**Strain along [001] under uniaxial stress as a control on the band gap of YTlBr4 (Cmmm)**

This section traces a search for the strain along [001] under uniaxial stress at which the band gap of YTlBr4 (Cmmm) equals 3.92 eV, within 0.01 eV, based on HSE06@PBE calculations performed in GPAW 26.7.0. The structures used here had previously been relaxed with PBEsol. It should be kept in mind that the calculations were restricted to 0, +0.75, +1.5 and +2.25 %.

A first calculation at +1.5 % gives a value of 4.01 eV. Being above the target, this result calls for a second run to fix the direction. At +2.25 %, the value is 4.04 eV. Since the value moved in the wrong direction, we turn to +0.75 %, on the opposite side, which gives 3.97 eV. From a linear estimate based on the last two runs, the target should lie near -0.32 %. A run at the nearest available setting, 0 %, gives 3.93 eV. That result is close enough to the target, so no further runs are needed. In total the search took four runs.